For SiGe (zinc blende), the electron affinity is to be brought to 2.891 eV, within 0.040 eV, by choice of thickness of a hydrogen-capped film with (110) faces. Each run is a calculation with PBE in GPAW 26.7.0. Only the following settings are available for calculation: 4, 9.9, 15.9 and 21.8 Å.

Starting at 15.9 Å gives 3.554 eV.
Too high. To find the direction, a second run follows at 21.8 Å, with the result 3.646 eV.
Since the last step increased the distance to the target, 9.9 Å is tried next. The result is 3.439 eV.
Since the last step fell short, 4 Å is tried next. The result is 2.885 eV.
This meets the target 2.891 eV within the tolerance. The search ends, having taken four runs.